The exercise asked at which biaxial strain in the (0001) plane the density of ZnInNiBi (P3m1) reached 9.265 g/cm³, within 0.010 g/cm³. Calculations with PBEsol in VASP were used to answer it. Calculations were limited to the settings 0, +0.5, +1 and +1.5 %.

A first run was made at 0 %. It gave 9.365 g/cm³. At this stage the value was too high. It is known that stretching a crystal usually lowers its density. The search therefore continued with +0.5 %, and the result was 9.304 g/cm³. From the last two runs, a linear estimate put the target at about +0.82 %. The nearest setting we could use was +1 %. It gave 9.242 g/cm³. The search stopped at the neighbouring settings +0.5 % and +1 %. Their results enclosed the target of 9.265 g/cm³, yet neither came within the tolerance. Of the two, +1 % came closer, giving 9.242 g/cm³. Interpolating in a straight line gave an estimate of about +0.81 %.